A minimum direct gap of 1.44 eV, to within 0.05 eV, is the aim of a search among 11 sheets that contain tin. Candidates are calculated one at a time with rev-vdW-DF2 in CP2K. The candidates are listed below together with their mean nearest-neighbour distance, taken from earlier calculations.

| candidate | form | mean nearest-neighbour distance (Å) |
|---|---|---|
| Nb2Sn3S10 | single layer | 2.485 |
| GeSnS4 | single layer | 2.290 |
| SnO2 | single layer | 2.134 |
| GeSn2Se6 | 2 layers | 2.662 |
| SnS | single layer | 2.618 |
| SnSb2Te4 | 2 layers | 3.110 |
| Sn2SeS3 | 2 layers | 2.643 |
| PtSnS4 | 2 layers | 2.448 |
| SiSnCS | single layer | 2.028 |
| ZrSn2Se5S | single layer | 2.698 |
| SnBiSbTe4 | 2 layers | 3.134 |

The choice is guided by earlier results for sheets that contain tin, in which those with a larger mean nearest-neighbour distance mostly have a smaller minimum direct gap.

The search starts with Sn2SeS3, giving 0.99 eV.

As the value is too low, PtSnS4 is calculated next, its mean nearest-neighbour distance being smaller at 2.448 Å. The result is 1.41 eV.

This crystal is therefore the one sought, and the search is ended.